I ask which of 14 crystals of three elements has a band gap of 0.39 eV, within 0.08 eV, and calculate the band gap for one candidate at a time with PBEsol in ABINIT. From earlier calculations, the candidates have the volumes per atom shown here.

```
candidate  structure  volume per atom (Å³)
SiGe2Sn3        P3m1                 28.08
KNbO3           Amm2                 12.84
Pb2SO           Pmma                 21.09
TiTaW2          Pmmm                 16.09
TlBiTe2         R-3m                 33.78
HgCdTe2         P3m1                 34.53
YAsO4         I4_1/a                 11.51
GeSnO4        I4_1md                 10.85
ScAlN2         P-4m2                 12.35
AlBAs2           R3m                 18.09
ZnCdO2          P3m1                 13.79
Sc3C2Cl        P-3m1                 14.59
Ga3SbP4        I-42m                 22.26
HfSiO4          Cmmm                 10.07
```

I choose candidates with the help of earlier results for crystals of three elements: in these, the volume per atom and the band gap mostly move in opposite directions, so a larger volume per atom points to a smaller band gap.

1. For TlBiTe2, the first candidate, the result is 0.18 eV.
2. The result stays under the target, so the next candidate should have a smaller volume per atom. For SiGe2Sn3, with 28.08 Å³, I get 0.00 eV.
3. With SiGe2Sn3 the value moved the wrong way, which shows that volume per atom is not the only factor. I carry on. To bring the value up I take Pb2SO, whose volume per atom of 21.09 Å³ is smaller. It yields 0.00 eV.
4. The value falls short of the target. Next comes AlBAs2, with a smaller volume per atom of 18.09 Å³, and it gives 0.35 eV.

The search is complete after four runs, since this is the crystal sought.